Among 13 crystals that contain boron, which one has a bulk modulus of 44 GPa, within 8 GPa? Calculations with PET-OMAD-S in UPET check one candidate at a time.

We already have the mean nearest-neighbour distance of each candidate from earlier calculations. They are listed below.

```
candidate	mean nearest-neighbour distance (Å)
Lu2ZrB6 (R-3m)	2.06
Nb2VB6 (R-3m)	1.96
NbVBC (R3m)	2.14
MoB (I4_1/amd)	2.08
Al2BAsP2 (Imm2)	2.13
ScAl2B5P8 (Cm)	2.07
Al5BPN5 (P3m1)	1.85
In4B2As3P3 (P1)	2.20
In2BSb2P (I-4m2)	2.45
In2B3N5 (Imm2)	1.69
Ga3In4BSb8 (P3m1)	2.58
LuMgAgB6 (Amm2)	2.02
Al2GaBP2N2 (Pm)	1.87
```

For crystals that contain boron, those with a larger mean nearest-neighbour distance mostly have a lower bulk modulus. This guides the choice. First candidate: ScAl2B5P8. Result: 100 GPa. This is too high, so we need a larger mean nearest-neighbour distance. In4B2As3P3 has 2.20 Å. Its result is 76 GPa. The last two results give a straight line. The target lies at a mean nearest-neighbour distance of about 2.37 Å. Of the candidates left, In2BSb2P is closest (2.45 Å). It gives 62 GPa. The result is above the target. We pick a crystal with a larger mean nearest-neighbour distance. This is Ga3In4BSb8, at 2.58 Å. It gives 47 GPa. This is the crystal we were looking for.